### The density as a selection criterion for crystals that contain titanium

This experiment searches 12 crystals that contain titanium for a density of 5.643 g/cm³, allowing 0.300 g/cm³ either way. Each candidate is calculated separately with PET-OMAD-S, using UPET. The mean atomic mass of each candidate is already known and is listed below.

| candidate | structure | mean atomic mass (u) |
|---|---|---|
| Ti2Mo | I4/mmm | 63.9 |
| BaSrTi2O6 | R-3m | 41.7 |
| La3Ti2N3O4 | I-4m2 | 51.5 |
| TiMn2 | P6_3/mmc | 52.6 |
| Ti3Bi | P6_3/mmc | 88.1 |
| TiTaMo2 | P4/mmm | 105.2 |
| TiAl4 | R-3m | 31.2 |
| HfTi4N5 | R-3m | 44.0 |
| Cs2TiBr2Cl4 | Imm2 | 68.4 |
| ZrHf2TiO8 | Immm | 52.0 |
| Zr2TiOs3 | P-3m1 | 133.5 |
| HfTiSi2C4 | P3m1 | 41.3 |

In earlier results for crystals that contain titanium, those with a higher mean atomic mass mostly also had a higher density. This trend is used to decide which candidate to try next.

We start with TiMn2. Its density comes out as 7.176 g/cm³. Because the last result exceeds the target, HfTiSi2C4 is taken next for its lower mean atomic mass of 41.3 u. Its result is 5.566 g/cm³. The result matches the target of 5.643 g/cm³ within the tolerance, and this crystal is the one sought. The search ends after two runs.